Crystals that contain manganese: identification of a crystal with a target volume per atom

Which of 12 crystals that contain manganese has a volume per atom of 12.135 Å³ within 0.300 Å³? Candidates are calculated one after the other with PET-OMat-S in UPET 0.3.1.

Known values of the mean atomic mass for all candidates are given in the following table.

| candidate | structure | mean atomic mass (u) |
|---|---|---|
| MnNiAgGe | F-43m | 73.5 |
| Sc2MnFeO6 | R3 | 29.7 |
| Mn6GeSnC2 | P4/mmm | 54.5 |
| MnCoTe2S2 | Pm | 72.2 |
| MnAl4FeMo6 | I4mm | 66.2 |
| Mn2CoRh | Heusler | 67.9 |
| MnIn2FeO6 | P-6m2 | 43.6 |
| MnCdTe2 | I-42d | 105.6 |
| MgMnW2O8 | P2 | 47.9 |
| Mn2AlAs3 | P-6m2 | 60.3 |
| Mn2Re2O7 | Fd-3m | 54.0 |
| MgMnO2 | R-3m | 27.8 |

Among crystals that contain manganese, a higher mean atomic mass has mostly been found together with a larger volume per atom in earlier results. This trend is used to select candidates.

1. The search starts with MnCdTe2, which gives 33.973 Å³.
2. Since the value is above the target, Sc2MnFeO6 is chosen next for its lower mean atomic mass of 29.7 u. It yields 11.251 Å³.
3. Too low. Moving to a higher mean atomic mass, the next run is MnIn2FeO6 (mean atomic mass 43.6 u), with a result of 12.235 Å³.

With this result the target of 12.135 Å³ is met. This is the crystal sought.